### Finding the share of Cu replaced by Co that gives AlCu4 (R-3m) a desired lattice parameter a

Suppose we need the lattice parameter a of AlCu4 (R-3m) to be 4.495 Å, within 0.007 Å. Calculations with PBEsol in VASP tell us which share of Cu replaced by Co achieves this. Calculations are available only at the following settings: 0, 12.5, 62.5, 75 and 100 %.

A first calculation at 12.5 % yields 4.524 Å.

The value is above the target, but a single run does not show the direction, so we try 62.5 % next and obtain 4.496 Å.

That is close enough to the target of 4.495 Å, and the search stops.